The aim is a mean nearest-neighbour distance of 2.3093 Å (tolerance 0.0080 Å) for SiS2 (I-42d), to be reached by varying the share of S replaced by Se. Calculations use PBE in VASP 6.6.1. Runs can be carried out only at 0, 25, 50, 75 and 100 %, with no intermediate settings.

The search begins at 0 %, with a result of 2.1525 Å.

The opening run at the edge of the range produced a value that is too low. With one side excluded, the search continues at 25 %, which yields 2.1794 Å.

The result moved toward the target without reaching it. A run further on, at 75 %, returns 2.2354 Å.

Right direction, insufficient step: we continue to 100 % and obtain 2.3119 Å.

This lies within the tolerance, and the search ends after four runs.

By interpolation, the setting for exactly 2.3093 Å is about 99.2 %.